**Matching a required minimum direct gap within crystals of four elements**

We calculate the minimum direct gap of 12 crystals of four elements one by one with r2SCAN+D3(BJ) in the unnamed code until one lands within 0.08 eV of 1.80 eV. Each candidate's mean atomic mass is already known and appears below.

```
candidate    structure  mean atomic mass (u)
Lu4TeSeC2          R3m                 116.3
ZnAlInO4           R3m                  38.7
AgCNO             Cmcm                  37.5
Zn3CdSe2S2         R3m                  66.3
SrZrTeO2        P4/mmm                  67.7
GeSnSe2S2           Pm                  68.9
MgCu2SiS4        I-42m                  38.5
Y3Sc4InN8         Pmmm                  42.1
Al4TeSeS2         P3m1                  47.3
ZrHf2TiS8         P2/m                  62.7
AlGa2In3As6         C2                  80.0
La2MgGeO6          R-3                  47.1
```

Earlier results for crystals of four elements show that a higher mean atomic mass mostly goes with a smaller minimum direct gap. This guides the choice of the next candidate.

Starting with AlGa2In3As6, we obtain 0.70 eV.

The result falls short of the target. We move to a lower mean atomic mass and take ZrHf2TiS8 (62.7 u), which yields 0.85 eV.

The value undershoots, so we select La2MgGeO6, whose mean atomic mass of 47.1 u is lower. This gives 5.00 eV.

Too high. The next choice is Al4TeSeS2, with a higher mean atomic mass of 47.3 u, and it returns 1.76 eV.

This crystal meets the target of 1.80 eV, so the search ends after four runs.